Calculations with MACE-MPA-0+D3(BJ) in MACE 0.3.16 are used to determine the share of Ta replaced by Nb at which LiTaO3 (R3c) has a volume per atom of 10.611 Å³, to within 0.010 Å³. Calculations are available only at the following settings: 0, 25, 50, 75 and 100 %.

The search opens with a run at 75 %, which gives 10.722 Å³.

Being above the target, this result calls for a second run to fix the direction. At 25 %, the value is 10.606 Å³.

The value falls within the tolerance, and the search stops here, having used two runs.

To reach exactly 10.611 Å³, an interpolation between the runs suggests a setting of about 27.2 %.